# Searching crystals of space group P6mm for a wanted density

Which of 11 crystals of space group P6mm has a density of 3.4 g/cm³, within 0.2 g/cm³? We calculate the density with PBE in VASP 6.6.1, one candidate at a time.

The table below lists the mean atomic mass of each candidate, which is already known.

```
candidate       mean atomic mass (u)
Rb3NbS3                        63.64
Ba2Hf2O                       129.53
LiH5                            2.00
Hf2Pd2Se2Br2O3                 85.05
BeB3N3                         11.92
Sr2AlO                         54.56
NdBi2S3                       109.73
In3GeO2                        74.85
Zr3NbTe2                      103.63
BaTl4S4                       120.34
SnF3                           43.93
```

Earlier results show that, for crystals of space group P6mm, the density is mostly higher where the mean atomic mass is higher. This is the rule we use to pick candidates. The first candidate is Ba2Hf2O, and its density comes out at 6.9 g/cm³. Too high. The next candidate should have a lower mean atomic mass, so we pick Rb3NbS3, with 63.64 u, and get 3.8 g/cm³. A linear estimate from the last two results suggests a mean atomic mass of roughly 55.14 u. Sr2AlO, with 54.56 u, is the nearest candidate left, and its result is 3.5 g/cm³. That makes this crystal the one we wanted, and the search is done.